The question is: what strain along [110] under uniaxial stress brings the minimum direct gap of MgF2 (rutile) to 6.79 eV, to within 0.01 eV? The calculations use vdW-DF-C09 in SIESTA. For this question, the set of allowed settings is fixed: -0.8, 0, +0.8 and +1.6 %.

The first setting tried is +0.8 %, which gives 6.82 eV.

Too high. A single run does not say which way to change the setting, so the next run is at +1.6 %. It gives 6.79 eV. This is within the tolerance, so the search ends.